Problem: which of 13 crystals that contain zinc has an elastic constant C11 of 90 GPa within 8 GPa? The elastic constant C11 is calculated one candidate at a time with PET-OMat-S in UPET 0.3.1. Values of mean nearest-neighbour distance for the candidates, from earlier calculations:

\begin{tabular}{lrr}
\hline
candidate & structure & mean nearest-neighbour distance (Å) \\
\hline
ZnCd3Te2Se2 & P3m1 & 2.689 \\
ZnCdF4 & I4\_1/a & 2.025 \\
ZnCd3Te4 & P3m1 & 2.797 \\
Zn2AlPt3 & P4/mmm & 2.661 \\
Li2ZnGe & F-43m & 2.667 \\
Li4ZnIn2Co & R3m & 2.685 \\
ZnAl4As4Se & R3m & 2.460 \\
Mg2ZnAs2 & I4/mmm & 2.495 \\
ZnBe3Se4 & P-43m & 2.288 \\
Zn2TeSe & I-42d & 2.544 \\
Mn3ZnF8 & P-42m & 2.097 \\
Na2Zn2SeC & P4mm & 2.466 \\
Hf2MnZnO6 & R3 & 2.058 \\
\hline
\end{tabular}

Among crystals that contain zinc, a larger mean nearest-neighbour distance has in earlier results mostly gone with a lower elastic constant C11. The choice of candidates follows this rule.

The first run, on ZnCd3Te2Se2, yields 62 GPa. Too low. Next: Zn2TeSe, with a smaller mean nearest-neighbour distance (2.544 Å). Result: 68 GPa. Since the value lies below the target, Na2Zn2SeC is chosen for its smaller mean nearest-neighbour distance of 2.466 Å. It yields 91 GPa. This crystal is the one sought, and the search ends after three runs.